Using GFN1-xTB in tblite, we calculate the maximum zone-centre phonon frequency without LO shift of 12 crystals that contain aluminium one at a time until we find one that reaches 324.2 cm⁻¹ within 3.0 cm⁻¹.

The following table summarises the bulk modulus for all candidates, as obtained in earlier calculations.

```
candidate,bulk modulus (GPa)
Al2Ga2SbAs3 (R3m),60
AlIn4P5 (R3m),68
Al2Ga2SbAs3 (Pm),61
AlGa3SbAs3 (P3m1),59
AlB5P6 (P-6m2),62
Al4As3P (Amm2),68
Al5In2P7 (I-4m2),70
Al4GaAs5 (Imm2),65
AlGa3TlAs5 (R3m),50
Al4In3As3P4 (R3m),64
Al6GaP7 (R3m),68
Al4As2PN (P-42m),73
```

For crystals that contain aluminium, earlier results suggest that the bulk modulus and the maximum zone-centre phonon frequency without LO shift tend to rise together: a higher bulk modulus mostly comes with a higher maximum zone-centre phonon frequency without LO shift. This helps us choose among the candidates. For the first candidate, Al2Ga2SbAs3 (Pm), the maximum zone-centre phonon frequency without LO shift comes to 346.6 cm⁻¹. As the last result is too high, we pick Al2Ga2SbAs3 (R3m), whose bulk modulus of 60 GPa is lower, and find 338.5 cm⁻¹. This is too high, so a crystal with a lower bulk modulus is chosen next: AlGa3SbAs3, with a bulk modulus of 59 GPa. It gives 370.1 cm⁻¹. Against the rule of thumb, the result for AlGa3SbAs3 moved away from the target, so the bulk modulus alone does not settle the matter. We proceed with the next step. Since the result is too high, AlGa3TlAs5 comes next. Its bulk modulus of 50 GPa is lower. The calculation gives 323.3 cm⁻¹. That falls within the tolerance, so the search ends here with this crystal after four runs.